## Search for the biaxial strain in the (001) plane that gives La2ZnAgSb4 (P-4m2) the wanted volume per atom

Here the question is at what biaxial strain in the (001) plane the volume per atom of La2ZnAgSb4 (P-4m2) comes to 27.4 Å³ within 0.1 Å³, and it is answered by RPBE calculations run in SIESTA. Runs are restricted to -3, -2, -1 and 0 %.

At 0 %, the initial value is 27.9 Å³.

So far the result is too high, and stretching a crystal usually gives it more volume. The search therefore moves to -2 %, where the value is 27.4 Å³. The result meets the target of 27.4 Å³ within the tolerance, which ends the search.